**Locating the biaxial strain in the (001) plane that yields the required mean nearest-neighbour distance in GaP (zinc blende)**

At which biaxial strain in the (001) plane does the mean nearest-neighbour distance of GaP (zinc blende) come to 2.363 Å, within 0.002 Å? Calculations with PBEsol, run in ABINIT 10.8.3, are used to find out. The settings open to calculation are limited to -2.4, -1.2, 0, +1.2 and +2.4 %.

Starting at 0 %, the result is 2.357 Å. At this stage the result is too low. It is known that stretching a crystal usually moves its atoms apart, so the search moved to +2.4 %, which gave 2.378 Å. On a linear estimate from the two latest runs, the target lies near +0.7 %. The nearest setting is +1.2 %, giving 2.367 Å. The search stops here with no setting inside the tolerance. Between the neighbouring settings 0 % and +1.2 % the result passes 2.363 Å, and a straight line through the two results reaches it at roughly +0.7 %. The closest actual result is that of +1.2 %, 2.367 Å.